This search looks for the thickness of a film with (111) faces that brings the band gap of SrF2 (fluorite) to 6.169 eV, to within 0.005 eV, using rev-vdW-DF2 calculations in CP2K. A prior relaxation with PBE provided the crystal structures for these calculations. Calculations can be performed at 6.8, 10.1, 13.5 and 16.9 Å only.

Starting at 16.9 Å, the run returns 6.194 eV.

With the first run at an end of the range and its value too high, only one direction is left to explore. The workflow continues with 10.1 Å: 6.145 eV.

With the target bracketed by 10.1 Å and 16.9 Å, the search continues at 13.5 Å, which gives 6.171 eV.

That lies within the tolerance, which ends the search.